# How the strain along [0001] under uniaxial stress is chosen to give NbAl5 (P6_322) a wanted transverse strain

Here it is shown how the strain along [0001] under uniaxial stress can be found at which the transverse strain of NbAl5 (P6_322) equals 0.52 % to within 0.05 %. Each run is a calculation with PET-MAD-S 1.6 in UPET. Calculations can be run only at the following settings: -1.6, -0.8, +0.8 and +1.6 %.

To begin with, a calculation is made at -0.8 %. It gives 0.25 %.

So far the result is too low. It is known that a crystal that is stretched in one direction usually shrinks across it. Accordingly, -1.6 % is tried next, and 0.51 % is obtained. This is within the tolerance, so the search is complete.